A distance to the site's neighbours of 1.905 Å, within 0.040 Å, is targeted for Ta2O5 (Cmmm) by varying the share of O replaced by Se. All runs were made in the unnamed code with PBEsol. The available settings are limited to 0, 2, 3.33 and 5 %.

At 5 %, a value of 2.661 Å is obtained. The first run was made at an extreme of the available settings, and its result was too high. Only settings on one side therefore remain, so 3.33 % was tried next. This gave 2.589 Å. The change was in the right direction but too small, so the next run was made further on, at 2 %. This gives 2.556 Å. The direction was correct but the step was too short. At 0 %, further along, 1.900 Å is obtained. This falls within the tolerance, so the search is complete after four runs. If the runs are interpolated, exactly 1.905 Å corresponds to about 0.02 %.

All runs described above are listed below in the order in which they were carried out.

```
share replaced (%)  mean distance to neighbours (Å)
5                                             2.661
3.33                                          2.589
2                                             2.556
0                                             1.900
```